### Finding the pressure that gives Ti3Mo2C2N3 (R3m) the wanted mean nearest-neighbour distance

Task: find the pressure at which the mean nearest-neighbour distance of Ti3Mo2C2N3 (R3m) reaches 2.1027 Å, within 0.0020 Å. We answer this with PET-OMat-S calculations in UPET. Pick the setting from this list: 0, 4, 8, 12 and 16 GPa. Other values cannot be run.

The first run is at 0 GPa. It gives 2.1266 Å. The current value is too high. Because pressure usually brings the atoms closer together, the next setting is 8 GPa. This run gives 2.1098 Å. A straight line through the last two runs reaches the target at about 11.4 GPa. The nearest available setting is 12 GPa. It gives 2.1021 Å. We are close enough to 2.1027 Å now, so we stop. In total we made three runs.